How the pressure sets the density of LaCoO3 (cubic perovskite)

We want to find the pressure at which the density of LaCoO3 (cubic perovskite) reaches 7.624 g/cm³, within 0.020 g/cm³. To answer this, we run r2SCAN calculations in VASP. For this question, results are available only for 0, 2.5, 5, 7.5 and 10 GPa.

The first run, at 0 GPa, gives 7.365 g/cm³. The result is too low. Physics helps with the next choice here: pressure raises the density. Following this, we move to 5 GPa, which gives 7.540 g/cm³.

Fitting a straight line to the last two points, we expect the target at roughly 7.4 GPa. The closest available choice, 7.5 GPa, yields 7.622 g/cm³. Since this falls within the tolerance, the search ends after three runs.